Among 9 crystals that contain cadmium, one is to be found whose bulk modulus equals 112 GPa within a tolerance of 3 GPa. The candidates are calculated one after another, with SevenNet-l3i5 in SevenNet 0.13.0. Earlier calculations provide the formation energy for every candidate, as given in the following table.

```
candidate           formation energy (eV/atom)
ZnCd5Se5S (Pm)                           -0.63
Zn2Cd2SeS3 (P3m1)                        -0.67
Cd5Se4S (R3m)                            -0.63
ZnCdSn2O6 (R3)                           -1.46
Sr2Cd5Ni5 (P-6m2)                        -0.09
Mg2ZnCdS4 (P4/mmm)                       -0.93
CdCoSb4 (P2_1/c)                         -0.07
Zn3CdO4 (P-43m)                          -1.30
Cd2HgSeS2 (P3m1)                         -0.47
```

Among crystals that contain cadmium, a higher formation energy has mostly been found to go with a lower bulk modulus. The choice of candidates is guided accordingly. For Cd5Se4S, taken first, the bulk modulus comes out as 46 GPa. A value below the target calls for a crystal with a lower formation energy. The choice falls on ZnCdSn2O6 (-1.46 eV/atom), which yields 130 GPa. A straight-line estimate gives a formation energy of approximately -1.28 eV/atom for the target. Of the candidates left, Zn3CdO4 lies nearest, at -1.30 eV/atom, and a value of 122 GPa is found. The linear estimate from the last two results is a formation energy of about -1.10 eV/atom. Since Mg2ZnCdS4, at -0.93 eV/atom, is the closest candidate remaining, it is calculated next, giving 75 GPa. On the basis of the results obtained and the rule used to guide the search, the required crystal is expected to have a formation energy between -1.30 eV/atom and -0.93 eV/atom. None of the candidates not yet calculated falls within this interval. The closest value found is that of Zn3CdO4, 122 GPa, and the search is therefore ended after four runs.